Which of 11 crystals that contain hafnium has a shear modulus of 112.1 GPa, to within 2.0 GPa? To find out, the shear modulus is calculated for one candidate at a time with SevenNet-l3i5+D3(BJ) in SevenNet.

For each candidate, the formation energy has already been calculated. Those values are as follows.

| candidate | structure | formation energy (eV/atom) |
|---|---|---|
| ZrHf3O8 | C222 | -3.526 |
| HfO2 | fluorite | -3.556 |
| RbHf2AlO6 | P4/mmm | -2.958 |
| Hf2NiPtGe2 | P-4m2 | -0.868 |
| Cs2HfI3Cl3 | R3m | -1.866 |
| ZrHfGe2O8 | I-4m2 | -2.611 |
| ZrHfSn2O8 | C222 | -2.536 |
| ZrHfSiGeO8 | I-4m2 | -2.904 |
| HfSiC2 | P6_3mc | -0.027 |
| Na2HfZnO4 | C2/m | -2.375 |
| ZrHfO4 | Cmmm | -3.459 |

Previous results for crystals that contain hafnium suggest a useful rule: where the formation energy is higher, the shear modulus is mostly lower. The search makes use of this.

First up is ZrHfSn2O8: its shear modulus comes out at 39.3 GPa. Since the value is below the target, a crystal with a lower formation energy comes next. HfO2, whose formation energy is -3.556 eV/atom, yields 112.0 GPa. This is the crystal being sought, so the search ends here.